Goal: which of 9 films with (010) faces has a surface energy of 0.664 J/m², within 0.060 J/m²? Surface energy calculated one candidate at a time, with SevenNet-0+D3(BJ) in SevenNet. The table lists the mean nearest-neighbour distance for each candidate. These values come from earlier calculations.

```
candidate        crystal structure    film  mean nearest-neighbour distance (Å)
ZrGeO4(010)                   Cmmm  13.5 Å                                1.939
AlGaO3(010)                     Cc  11.2 Å                                1.738
HfSnO4(010)                   Cmmm   6.8 Å                                2.006
AlIn2SbAs2(010)               Imm2   4.3 Å                                2.580
Sc4InN5(010)                  Immm   9.1 Å                                2.200
NbNO(010)                   P2_1/c   5.0 Å                                1.909
Si2CN4(010)                 P2_1/m   4.1 Å                                1.517
YTaO4(010)                    P2/c  16.3 Å                                1.975
Mg3Zn2O5(010)                 Immm   8.6 Å                                2.104
```

For films with (010) faces, a larger mean nearest-neighbour distance mostly goes with a lower surface energy. That is from earlier results. We use it to pick the next candidate. Began with Si2CN4(010), which gives 2.034 J/m². Over target, so larger mean nearest-neighbour distance next. Candidate Sc4InN5(010), mean nearest-neighbour distance 2.200 Å. Result: 1.496 J/m². Too high. Next comes AlIn2SbAs2(010), whose mean nearest-neighbour distance is larger at 2.580 Å. Its result is 0.551 J/m². Search stopped. The results so far and the search rule say the wanted crystal should have a mean nearest-neighbour distance between 2.200 Å and 2.580 Å. No untried candidate falls in that range. Closest result: AlIn2SbAs2(010), with 0.551 J/m².